The task is to find the strain along [0001] under uniaxial stress at which Ni2Ge (P6_3/mmc) has a volume per atom of 11.64 Å³, within 0.01 Å³. Calculations with PBEsol in SIESTA provide the answer. Only the settings 0, +1, +2 and +3 % are available for runs.

You start at 0 % and obtain 11.43 Å³. So far the result is too low. We know that stretching a crystal usually gives it more volume. This tells us which side to search, and the next run uses +1 %, which gives 11.51 Å³. From a linear estimate, the target lies at about +2.6 %. You run the nearest setting, +3 %, which gives 11.64 Å³. With this result the search is complete.